Selecting a crystal by effective hole mass from crystals of space group P2

Which of 10 crystals of space group P2 has an effective hole mass of 2.308 mₑ, within 0.090 mₑ? The effective hole mass is calculated with PBEsol in the unnamed plane-wave code, one candidate at a time.

Each candidate's band gap, as found in earlier calculations, appears in the table below.

```
candidate     band gap (eV)
MgZrTa2O8             3.869
MgHfTa2O8             3.976
Zn2TeSe               0.431
MgTiTa2O8             2.810
Zn6TeSe3S2            0.483
TaNbBi2O8             2.388
Al2Ga2SbAs2P          0.406
TaNbIn2O8             3.379
SiCO4                 6.422
Zr2HfSi3O12           4.788
```

Earlier results for crystals of space group P2 show that those with a larger band gap mostly have a larger effective hole mass. This guides the choice among the candidates.

1. The search starts with SiCO4, which gives 3.935 mₑ.
2. The value is too high. With a smaller band gap of 3.869 eV, MgZrTa2O8 is next and gives 2.155 mₑ.
3. By a linear estimate, the target lies at a band gap of about 4.088 eV. The next candidate is MgHfTa2O8, nearest at 3.976 eV, with a result of 2.245 mₑ.

This is the crystal that was looked for, and the search stops here.